Which of these 8 crystals of space group P3m1 has a mean nearest-neighbour distance of 2.75 Å, within 0.02 Å? We calculate the mean nearest-neighbour distance for one candidate at a time, using PET-OMAD-S in UPET 0.3.1. Here is the mean atomic mass of each candidate, which is already known:

\begin{tabular}{lr}
\hline
candidate & mean atomic mass (u) \\
\hline
Li2Ga2SnAs & 57.83 \\
ZnCd2HgS4 & 77.38 \\
Cd6Te3Se2S & 103.94 \\
Zn4Te3Se & 90.41 \\
Si5C & 25.41 \\
Zn2BeS3 & 39.33 \\
SiSnC & 52.94 \\
Hg3Te2Se & 155.99 \\
\hline
\end{tabular}

For crystals of space group P3m1, a higher mean atomic mass mostly goes with a larger mean nearest-neighbour distance, as earlier results show. That helps us decide which candidate to try.

For Li2Ga2SnAs, the first one we try, the mean nearest-neighbour distance is 2.71 Å. Too low. So we look for a higher mean atomic mass and choose Zn4Te3Se, at 90.41 u. Its result is 2.56 Å. The result for Zn4Te3Se moved away from the target, against the rule of thumb. So the mean atomic mass does not decide everything here, and we carry on with the search. To bring the value up, we go to a crystal with a higher mean atomic mass: Cd6Te3Se2S, at 103.94 u. This gives 2.66 Å. We are below the target, which points to a higher mean atomic mass. The next candidate is Hg3Te2Se, with a mean atomic mass of 155.99 u, and it gives 2.74 Å. This crystal meets the target of 2.75 Å, so no more candidates need to be checked. In total the search took four runs.